## Selecting a crystal from crystals with the half-Heusler structure by its isotopically pure lattice thermal conductivity at 300 K

The task is to identify, among 10 crystals with the half-Heusler structure, a crystal whose isotopically pure lattice thermal conductivity at 300 K equals 5 W/(m K) within 1 W/(m K). Calculations are performed with PBEsol in VASP 6.6.1 for one candidate at a time. The following table lists the Debye temperature of each candidate, as known from earlier calculations.

\begin{tabular}{lr}
\hline
candidate & elastic Debye temperature (K) \\
\hline
ZrCoAs & 444.76 \\
HfPdSn & 294.83 \\
ZrCoBi & 320.98 \\
TiPtGe & 325.21 \\
LiZnSb & 285.05 \\
TaCoSn & 363.80 \\
VFeSb & 376.29 \\
HfPdSi & 330.39 \\
YNiSb & 352.33 \\
ScAuSi & 315.35 \\
\hline
\end{tabular}

Earlier results for crystals with the half-Heusler structure show that those with a higher Debye temperature mostly also have a higher isotopically pure lattice thermal conductivity at 300 K, and this guides the choice of the next candidate. As the first candidate we take HfPdSn. Its isotopically pure lattice thermal conductivity at 300 K comes out at 16 W/(m K). Because the last result is too high, we move to LiZnSb, whose Debye temperature of 285.05 K is lower. The calculation yields 5 W/(m K). With this value inside the tolerance, the crystal sought has been found, and the search ends after two runs.